This search looks for the pressure that brings the elastic constant C44 of ZrNi2Si2 (I4/mmm) to 108.36 GPa within 0.70 GPa. All runs use PBEsol in VASP. At present, the calculations can be carried out at 0, 2.5, 5 and 7.5 GPa only.

The search begins at 0 GPa, which gives 103.74 GPa. Too low at the extreme setting means the remaining settings are all on one side. The next run uses 2.5 GPa and returns 108.19 GPa. Being within the tolerance, this result concludes the search.